## Finding a chosen effective electron mass in one of the crystals that contain potassium

Search over 8 crystals that contain potassium. Target effective electron mass: 0.53 mₑ within 0.01 mₑ. Each candidate is a separate PBEsol calculation in Quantum ESPRESSO. The following table gives the band gap of each candidate. All values come from earlier calculations.

| candidate | structure | band gap (eV) |
|---|---|---|
| CsKPt4Se6 | R3m | 1.0 |
| K2O | antifluorite | 1.9 |
| K4H3Br | Pm-3m | 3.1 |
| CsKHfF6 | P3m1 | 7.2 |
| K4HgAsP | R3m | 0.8 |
| K2TeCl6 | Fm-3m | 2.4 |
| K3Sb | Fm-3m | 0.9 |
| K7LiS4 | P-43m | 2.3 |

For crystals that contain potassium, earlier results link band gap and effective electron mass. A larger band gap mostly means a larger effective electron mass. The next candidate is chosen on that basis.

1. Starting candidate: CsKPt4Se6, with 0.35 mₑ.
2. Too low. So the next pick has a larger band gap. K4H3Br, with 3.1 eV, gives 0.53 mₑ.

Target met by K4H3Br: 0.53 mₑ. Runs made: two runs.